## Search for a target band gap among crystals that contain aluminium

Which of 8 crystals that contain aluminium has a band gap of 3.274 eV, within 0.200 eV? The band gap is calculated with N12 in VASP 6.6.1, one candidate at a time. Earlier calculations give the mean nearest-neighbour distance for every candidate, as listed below.

| candidate | structure | mean nearest-neighbour distance (Å) |
|---|---|---|
| AlAgSiS4 | I-4 | 2.19 |
| AlN | R3m | 1.87 |
| Al5CoRu4 | P4/mmm | 2.54 |
| Al4CuIr5 | P4/mmm | 2.55 |
| AlCd2AgSe4 | I-42m | 2.48 |
| AlN | rock salt | 2.00 |
| Al3BiAs2 | Imm2 | 2.48 |
| AlAgS2 | I-42d | 2.31 |

For crystals that contain aluminium, earlier results link the mean nearest-neighbour distance to the band gap: where the mean nearest-neighbour distance is larger, the band gap is mostly smaller. The choice of candidates follows this.

A first calculation for Al3BiAs2 yields 0.572 eV. This is too low, so a crystal with a smaller mean nearest-neighbour distance is next: AlAgSiS4, at 2.19 Å. It gives 3.246 eV. The search ends with this crystal, which meets the target of 3.274 eV after two runs.